At which thickness of a film with (001) faces does the density of states near the Fermi level of NbSi2 (I4/mmm) reach 0.358 states/eV per atom, within 0.006 states/eV per atom? I answer this with PBEsol calculations in FLEUR. Before these calculations, I relaxed the crystal structures with a different method, LDA. I can only run the calculations at 4.1, 8.2, 12.2 and 16.3 Å, so the answer must be picked from these settings.

I start at 8.2 Å and get 0.372 states/eV per atom. I am above the target and do not yet know in which direction to go. At 4.1 Å I get 0.761 states/eV per atom. The last step went the wrong way, so I try 12.2 Å, on the other side. This gives 0.358 states/eV per atom. This is within the tolerance of the target, so I stop here after three runs.

The following table gathers the runs described above, listed in the order I ran them.

| thickness (Å) | DOS within 0.2 eV of the Fermi level (states/eV per atom) |
|---|---|
| 8.2 | 0.372 |
| 4.1 | 0.761 |
| 12.2 | 0.358 |